ReMo3Se2S6 (P3m1) and its mean nearest-neighbour distance: a scan of shear strain between [1-100] and [11-20]

The mean nearest-neighbour distance of ReMo3Se2S6 (P3m1) is calculated at several values of shear strain between [1-100] and [11-20] with PBE+D3(BJ) in GPAW, until it reaches 2.4130 Å to within 0.0008 Å. Results can only be obtained for 0, +1.5, +3 and +4.5 %.

Starting at 0 %, the result is 2.4185 Å. A value above the target from the first run, taken at an end of the range, leaves only one direction open. Next in that direction is +3 %, with a result of 2.4083 Å.

The last two runs, joined by a straight line, reach the target at approximately +1.6 %. The next run is therefore at +1.5 %, which gives 2.4134 Å. This meets the target within the tolerance, so the search is complete after three runs.